Using GPAW with GLLB-SC, we change the biaxial strain in the (010) plane for PbZrO3 (Amm2) until its band gap lies within 0.01 eV of 4.73 eV. Structures were relaxed beforehand with r2SCAN. Only -1.6, -0.8, 0, +0.8 and +1.6 % are available as settings for the runs.

Starting point: 0 %, giving 4.79 eV. The value exceeds the target. To find the direction, a second run is made at +1.6 %. It gives 4.85 eV. A straight line through the last two results points to roughly -1.60 %. We take -1.6 %, the nearest setting available, and get 4.73 eV. That meets the target 4.73 eV within the tolerance. Search complete after three runs.